**Hg3SeS2 (Cm): setting the lattice parameter b by share of Hg replaced by Zn**

Target: a lattice parameter b of 12.67 Å for Hg3SeS2 (Cm), within 0.05 Å. The setting varied is share of Hg replaced by Zn, and each run uses PBEsol in the unnamed plane-wave code. Runs can be performed only at 0, 33.3, 50, 83.3 and 100 %.

Starting at 100 % gives 11.56 Å. An extreme setting was tried first and gave too low a value. The remaining options all lie on one side, so 83.3 % comes next: 11.73 Å. The direction is right, the step too small. A run further on, at 33.3 %, yields 12.29 Å. The last step went the right way but not far enough, so the next run is at 0 %. It gives 12.64 Å. The result is close enough to the target, and no further runs are needed.